## Target Debye temperature among crystals of space group P-43m that contain nitrogen

I look among 10 crystals of space group P-43m that contain nitrogen for one with a Debye temperature of 306 K within 20 K, calculating each candidate in turn with MACE-MPA-0 in MACE. The table gives the mean nearest-neighbour distance of each candidate, taken from earlier calculations.

```
candidate	mean nearest-neighbour distance (Å)
AlIn3N4	2.02
B4PN3	1.69
Ni4N	1.74
Mg4VN4	2.05
In3BN4	1.83
InB3N4	1.72
Al4PN3	1.99
In4As3N	2.40
Al3InN4	1.95
In4PN3	2.24
```

I chose candidates with this in mind: among crystals of space group P-43m that contain nitrogen, earlier results show that the Debye temperature is mostly lower where the mean nearest-neighbour distance is larger. In4As3N comes first, and its Debye temperature is 203 K. Since the value is below the target, I choose In4PN3, whose mean nearest-neighbour distance is smaller at 2.24 Å. Its result is 315 K. This is the crystal I was looking for.